Finding the pressure that gives CsKGe2Cl6 (P4/mmm) a target density

The goal is the pressure that brings the density of CsKGe2Cl6 (P4/mmm) to 3.654 g/cm³, within 0.020 g/cm³. We calculate with PBEsol in VASP 6.6.1. Runs exist only at the following settings: 0, 1.5, 3 and 6 GPa.

At 0 GPa, the first calculation yields 3.161 g/cm³. The value so far is too low. Since pressure raises the density, the search moves to 3 GPa, which gives 3.433 g/cm³. A linear estimate from the last two runs puts the target near 5.4 GPa. We run at 6 GPa, the closest setting available, and obtain 3.653 g/cm³. That matches the target of 3.654 g/cm³ within the tolerance, and the search ends after three runs.